At which pressure does TaNbTl2S5O (Pmmm) reach a lattice parameter c of 9.608 Å, within 0.005 Å? This is determined by calculations with PET-OMAD-S in UPET. The permitted settings are 0, 1, 2 and 3 GPa. No other values can be requested.

The search starts at 0 GPa, which gives 9.677 Å.

The current value is too high. Since pressure usually shortens the lattice parameters, the next setting is 2 GPa, which gives 9.608 Å. This value meets the target within the tolerance, and the search is finished after two runs.